Among 12 crystals that contain rubidium, I want the one whose band gap comes to 0.415 eV within 0.100 eV. The band gap is calculated with LDA in SIESTA, candidate by candidate.

For each candidate the volume per atom is already known from earlier calculations, as follows.

| candidate | volume per atom (Å³) |
|---|---|
| RbLiO (P6_3/mmc) | 14.465 |
| RbMg2AsSe (I-4m2) | 31.112 |
| Rb3TaO8 (I-42m) | 15.255 |
| RbBaInP2 (P-4m2) | 37.313 |
| RbLiSe (P4/nmm) | 24.534 |
| Rb2NbSbO6 (Fm-3m) | 12.882 |
| Rb2TaNbO6 (Fm-3m) | 12.756 |
| Cs3Rb3Au2Ge8 (Pmm2) | 32.044 |
| Rb2PdC2 (P-3m1) | 24.608 |
| Rb2SrSnIBr5 (Pmmm) | 39.033 |
| CsRbW4O12 (F-43m) | 14.837 |
| Rb2TeBr5Cl (I4mm) | 30.692 |

Earlier results for crystals that contain rubidium show that those with a larger volume per atom mostly have a smaller band gap. I use this to choose the next candidate. For Rb2NbSbO6, the first candidate, the band gap is 1.705 eV. The result is too high. Next is Rb2PdC2, with a volume per atom of 24.608 Å³, which is larger. It gives 1.608 eV. That is above the target. I move to a larger volume per atom and take RbBaInP2 (37.313 Å³), which gives 0.000 eV. Taking the last two results as a straight line, the target lies at a volume per atom near 34.034 Å³, so I calculate Cs3Rb3Au2Ge8 (32.044 Å³) next: 0.704 eV. No match found. I made four runs in total. The data so far and the search rule suggest the crystal should have a volume per atom from 32.044 Å³ to 37.313 Å³, but every candidate left untried falls outside that range. The closest was Cs3Rb3Au2Ge8 (0.704 eV).